## ZrTiPb2O6 (P4mm): tuning the volume per atom through the strain along [001] under uniaxial stress

The question is this. At which strain along [001] under uniaxial stress does the volume per atom of ZrTiPb2O6 (P4mm) reach 14.04 Å³, within 0.01 Å³? Calculations with PBE in VASP 6.6.1 will answer it. The choice of setting is limited. A run can be made at -3, -2, -1 and 0 % only.

A first calculation at -1 % yields 14.19 Å³. The current value is too high. We recall that stretching a crystal usually gives it more volume. This points to -2 % as the next setting, and the calculation gives 14.11 Å³. The last two runs define a straight line. It meets the target at roughly -2.9 %. The closest setting available is -3 %, with a result of 14.04 Å³. The target of 14.04 Å³ is thus met. The search required three runs.